A band gap of 1.393 eV, to within 0.100 eV, is wanted from among 14 crystals that contain nitrogen. The band gap is worked out in VASP 6.6.1 with TASK, one crystal at a time. Geometries come from an earlier relaxation with HSE06. The candidates, with their known mean atomic mass:

```
candidate    structure  mean atomic mass (u)
AlBN2              R3m                 16.45
ScBN2              R3m                 20.95
Si5SnN8             Pm                 26.51
AlGaIn2N4         Cmmm                 47.80
Sn3N4           P6_3/m                 58.88
AlHgNO            Pmma                 64.39
Ga3SbN2         Cmc2_1                 59.82
MgAlNO          Pmc2_1                 20.32
YAlIn2N4          Cmmm                 50.19
InBN2              R3m                 38.41
AlN        zinc blende                 20.49
SiN2              Pa-3                 18.70
Mg3BN3          P4/mmm                 17.96
AlCoNO          Pmc2_1                 28.98
```

For crystals that contain nitrogen, earlier results link a higher mean atomic mass with a smaller band gap in most cases. That trend steers the choice of candidate.

1. Sn3N4 is calculated first and gives 1.270 eV.
2. Since the value is too low, YAlIn2N4 is chosen for its lower mean atomic mass of 50.19 u. Its result is 1.369 eV.

This crystal is the one sought. The search is complete after two runs.